The question was at which strain along [11-20] under uniaxial stress the volume per atom of AlP (wurtzite) reaches 20.730 Å³, within 0.010 Å³. We answered it with PBEsol calculations in the unnamed code. Calculations could be set up at 0, +1, +2 and +3 % and at no other settings.

The search began at 0 %. The result was 20.462 Å³. Because stretching a crystal usually gives it more volume and the last result was too low, the next setting followed directly: +1 %. Its run gave 20.557 Å³. Following a straight line through the last two points, the target should be reached near +2.8 %. We used +3 %, the nearest available setting, and obtained 20.734 Å³. That result met the target of 20.730 Å³, and no further runs were made.